For CuCl (zinc blende), the task is to locate the biaxial strain in the (110) plane that gives a strain normal to the plane of −1.1 %, with a tolerance of 0.2 %. The runs are done with PBE+D3(BJ) in GPAW. We cannot choose the setting freely, because runs are possible only at -1.5, -0.75, +0.75 and +1.5 %.

The first run, at +1.5 %, gives −2.2 %. As a crystal that is stretched in a plane usually gets thinner across it, and the present value is too low, the search moves towards +0.75 %. With this setting we obtain −1.1 %. This agrees with the target within the tolerance, which concludes the search.